Dependence of the uniaxial stress of LaTaO4 (P2/c) on strain along [001] under uniaxial stress

Calculations with PET-OMat-S, performed in UPET 0.3.1, are used to determine the strain along [001] under uniaxial stress at which LaTaO4 (P2/c) attains a uniaxial stress of -0.945 GPa, within 0.200 GPa. The admissible settings for a run are limited to -1, -0.5, +0.5 and +1 %.

At +0.5 %, the first run yields 0.831 GPa. At this stage the result was too high. It is known that more stretching needs more tensile stress. Accordingly, the search moved to -0.5 %, where the calculated value was -0.937 GPa. As this is within the tolerance of the target value, no further runs were made. The search required two runs.